**Selecting a crystal with a set transverse speed of sound from crystals that contain copper**

The search covers 12 crystals that contain copper and looks for a transverse speed of sound of 4.36 km/s within 0.05 km/s. Each candidate is calculated in turn with r2SCAN in the unnamed plane-wave code. The mean atomic mass of each candidate is already known:

```
candidate	structure	mean atomic mass (u)
CuAg2Sn	I-4m2	99
BaCuGe3	Fmm2	84
InCuSeS	Pmm2	72
ZnCu2GeSe4	I-42m	73
In4Cu4Te3SeS4	P1	81
ZnCu2SiSe4	I-4	67
CuPt8	I4/mmm	180
CuSi2P3	Imm2	35
InCuO2	R-3m	53
CuAgRu	P3m1	91
ZnGa2CdCu2S6	P1	53
Cu4BrCl3	P-43m	55
```

Within crystals that contain copper, candidates with a higher mean atomic mass have mostly shown a lower transverse speed of sound in earlier results, which directs the selection.

Run 1: ZnCu2GeSe4, giving 2.33 km/s. Since the value is too low, the next candidate is CuSi2P3, whose mean atomic mass is lower (35 u). Result: 4.39 km/s. With this crystal the target 4.36 km/s is met, and the search ends after two runs.